Goal: find the biaxial strain in the (0001) plane at which the band gap of SrCN2 (R-3m) equals 3.284 eV to within 0.010 eV. Method: PBEsol calculations in VASP. Only the following settings can be used in a run: -1.6, -0.8, 0, +0.8 and +1.6 %.

The first run, at +1.6 %, gives 3.035 eV. The result of the first run, made at the edge of the range of settings, was below the target. This leaves settings on one side only. Of these, +0.8 % is run next, with the result 3.096 eV. The linear estimate from the last two runs is about −1.67 %. At −1.6 %, the nearest available setting, the result is 3.283 eV. This is within the tolerance, so the search ends.